### Determination of the number of layers yielding a specified minimum direct gap for MoS2 (R3m)

Calculations with PBEsol in GPAW were used to find the number of layers at which MoS2 (R3m) attains a minimum direct gap of 1.78 eV, within 0.01 eV. Before the present calculations, all structures had been relaxed using PBE+D3(BJ). The settings available for the runs are limited to 1, 2, 3 and 4 layers.

A first run was made at 2 layers and gave 1.68 eV. As the value was too low and the direction of change was not yet known, a second run was made at 1 layer. It gave 1.78 eV. The search was concluded at 1 layer, where 1.78 eV meets the target, after two runs.